For AlSb (zinc blende), the question is which strain along [111] under uniaxial stress gives a band gap of 1.063 eV, with a tolerance of 0.020 eV. The runs use PBE in VASP 6.6.1. Calculations are available only at -3, -2, -1 and 0 %.

Starting at -3 %, the result is 0.780 eV. The search began at the end of the range of settings, where the result came out too low. This leaves settings on one side only. With -1 % the calculation gives 1.077 eV.

Since the value is now within the tolerance, no further runs are needed. The search took two runs in all. An interpolation between runs places exactly 1.063 eV at about -1.09 %.